Setting the uniaxial stress of ZrRuAs (P-62m) through the strain along [1-100] under uniaxial stress

Runs with PET-OMat-S in UPET 0.3.1 are to find the strain along [1-100] under uniaxial stress at which the uniaxial stress of ZrRuAs (P-62m) is 3.601 GPa, within 0.400 GPa. Settings other than -2, -1, +1 and +2 % cannot be run.

First run at +1 %: 1.822 GPa. Value too low. Because more stretching needs more tensile stress, the search moves to +2 %. Result: 3.601 GPa. This is within tolerance, and the search ends after two runs.